Screening of point defects in crystals that contain barium for a specified change in volume per atom

The aim was to find, among 11 point defects in crystals that contain barium, a crystal whose change in volume per atom equals −4.852 % to within 0.300 %. Each candidate was calculated in turn using r2SCAN+SOC in the unnamed code.

Prior calculations have established the distance to the site's neighbours of all the candidates, and we summarise them as follows.

| candidate | crystal structure | defect | mean distance to neighbours (Å) |
|---|---|---|---|
| Ba2SiTe4 | P2_1/m | Sr-doped, cell of 28 atoms | 3.50 |
| BaIn2O4 | P2_1/m | Tl-doped, cell of 28 atoms | 2.30 |
| BaSi2 | CdI2 type | 16.7% Sc | 3.06 |
| BaMoO3 | cubic perovskite | K-doped, cell of 40 atoms | 2.85 |
| BaCu6As2 | P4/mmm | Ge-doped, cell of 36 atoms | 2.44 |
| BaTiO3 | P4mm | 12.5% Sr | 2.80 |
| BaGa6Ir | P4/mmm | K-doped, cell of 32 atoms | 3.45 |
| BaY2O4 | spinel | Cs-doped, cell of 56 atoms | 2.66 |
| BaMgF4 | Cmc2_1 | 12.5% Cl | 2.43 |
| Ba3SiO5 | I4/mcm | Se-doped, cell of 36 atoms | 2.23 |
| Ba3Al3Ga2 | P6_3/mmc | Cu-doped, cell of 32 atoms | 2.47 |

The selection relied on a trend seen in earlier results for point defects in crystals that contain barium, in which a larger distance to the site's neighbours usually accompanies a smaller change in volume per atom. We began with BaTiO3 with 12.5% Sr, for which the change in volume per atom was calculated to be −1.048 %. The result lies above the target. The next candidate, BaSi2 with 16.7% Sc, has a larger distance to the site's neighbours (3.06 Å) and gave −4.979 %. As the value lies within the tolerance, this is the crystal sought, found after two runs.